# Search over thickness of a film with (11-20) faces for a target density of states near the Fermi level of TiTaNbC3 (P3m1)

I wanted to find the thickness of a film with (11-20) faces at which the density of states near the Fermi level of TiTaNbC3 (P3m1) reaches 0.375 states/eV per atom, within 0.002 states/eV per atom, using LDA calculations in VASP 6.6.1. Only the settings 4.6, 6.2, 7.7 and 9.3 Å are open to me for calculations.

Starting point: 9.3 Å, result 0.369 states/eV per atom. Because the first result was too low at the extreme setting, only one side of the range is left to search. I took 7.7 Å next and obtained 0.375 states/eV per atom. The result lies within the tolerance of the target, so no further runs are needed.